# Matching a required formation energy among crystals that contain tantalum

One at a time, candidates from 10 crystals that contain tantalum are calculated with PBE in GPAW 26.7.0 until one shows a formation energy of -2.61 eV/atom, within 0.10 eV/atom. Earlier calculations give the mean nearest-neighbour distance of each candidate, as listed below.

```
candidate           mean nearest-neighbour distance (Å)
ScTaS2 (P-6m2)                                     2.51
TaCu3Te2S2 (Cmm2)                                  2.42
TaAlO4 (Cmmm)                                      1.96
Ta2Nb4C3N3 (P3m1)                                  2.20
NaTaO3 (P4/mbm)                                    2.11
TaWSb2 (P-6m2)                                     2.76
ScTaPb2O6 (Pmm2)                                   2.06
TaGePbBiO6 (F-43m)                                 2.22
TaNb2WC2 (P3m1)                                    2.17
Ta3ZnMo3Ge (R3)                                    2.59
```

The choice of candidates rests on earlier results for crystals that contain tantalum: in these, a larger mean nearest-neighbour distance usually comes with a higher formation energy.

The calculation for the first candidate, ScTaS2, yields -0.98 eV/atom. To bring the value down, a crystal with a smaller mean nearest-neighbour distance is needed. NaTaO3, with 2.11 Å, gives -2.63 eV/atom. This crystal meets the target, and the search ends after two runs.